Suppose we need the volume per atom of Co5NiPd (Cm) to be 11.607 Å³, within 0.010 Å³. Calculations with EAM in LAMMPS 22 Jul 2025 tell us which biaxial strain in the (001) plane achieves this. Calculations are available only at the following settings: -2, -1, 0, +1 and +2 %.

At 0 %, the first run gives 11.762 Å³. The value so far is too high. Since stretching a crystal usually gives it more volume, the next setting to try is -1 %, which gives 11.684 Å³. A straight line through the last two runs reaches the target at about -2.0 %. The nearest available setting is -2 %, which gives 11.600 Å³. This is close enough to 11.607 Å³ to end the search, which took three runs in total.